The target is a volume per atom of 21.439 Å³ for Si (Cmcm), within 0.020 Å³. To find the strain along [010] under uniaxial stress that gives it, runs with MACE-MPA-0 in MACE were made. Runs are restricted to -3.6, -2.4, -1.2 and 0 %, and no intermediate settings can be computed.

A first run at 0 % results in 21.717 Å³. Because stretching a crystal usually gives it more volume, a value that is too high calls for a move toward -2.4 %. The run there gives 21.436 Å³. The target of 21.439 Å³ is met within the tolerance, and no further runs are needed. About -2.37 % would give exactly 21.439 Å³, interpolating between the runs.